# Which biaxial strain in its plane gives BiSbTe3 (single layer) the wanted maximum zone-centre phonon frequency without LO shift

For BiSbTe3 (single layer), we look for the biaxial strain in its plane at which the maximum zone-centre phonon frequency without LO shift equals 166.18 cm⁻¹ to within 1.00 cm⁻¹. Each run uses LDA in VASP. Runs are possible only at 0, +1.5, +3 and +6 %, so the answer is limited to these settings.

The search begins at +6 %, which gives 145.80 cm⁻¹.

Run one was made at the edge of the available settings. Its value was too low, which leaves settings on one side only. Setting +1.5 % comes next and gives 166.58 cm⁻¹.

The result is close enough to 166.18 cm⁻¹, and no further runs are needed.

Exactly 166.18 cm⁻¹ would occur at about +1.59 %, interpolated between the runs.